# Dependence of the minimum direct gap of ZrSiC2 (P6_3mc) on biaxial strain in the (0001) plane

Calculations with PBEsol, performed in Quantum ESPRESSO, were used to establish at which biaxial strain in the (0001) plane the minimum direct gap of ZrSiC2 (P6_3mc) came to 0.812 eV within a tolerance of 0.007 eV. Runs were possible only at the following settings: -3, -2, -1 and 0 %.

The initial setting was 0 %, for which 0.833 eV was obtained.

Because the opening run sat at an extreme of the range and its result exceeded the target, the search continued from the one side left open. Setting -1 % was tried next and yielded 0.798 eV. The search therefore found no suitable setting. Of the two neighbouring settings -1 % and 0 %, whose results lay on either side of the target of 0.812 eV, -1 % was closer, with 0.798 eV. Linear interpolation gave an estimate of about -0.6 %.